At what thickness of a film with (11-20) faces does the ionisation energy of Be3CdTe2S2 (R3m) reach 5.422 eV, within 0.030 eV? Calculations with PBE in VASP answer this. The choice of setting is limited to 3.9, 5.9, 7.8 and 9.8 Å.

Start at 9.8 Å. This gives 5.314 eV.

The value from the first run is too low. That run used an extreme setting, so every remaining setting lies on one side. We try 5.9 Å next and get 5.552 eV.

The target is crossed somewhere between 5.9 Å and 9.8 Å. A run at 7.8 Å gives 5.436 eV.

This is within the tolerance. The search ends.